Search over strain along [100] under uniaxial stress for the volume per atom of Sc3AlN4 (Pm)

Calculations with PBE in VASP were used to find the strain along [100] under uniaxial stress at which the volume per atom of Sc3AlN4 (Pm) came to 12.847 Å³, to within 0.008 Å³. Runs were available for 0, +1, +2 and +3 %, and only for these.

The first run, at +3 %, gave 12.962 Å³.

The result up to this point was too high, and stretching a crystal usually gives it more volume. The search accordingly moved to +2 %, where the value was 12.908 Å³.

A straight line through the last two runs reached the target at about +0.9 %. The nearest available setting was +1 %, which gave 12.852 Å³.

This was within the tolerance, and the search ended after three runs.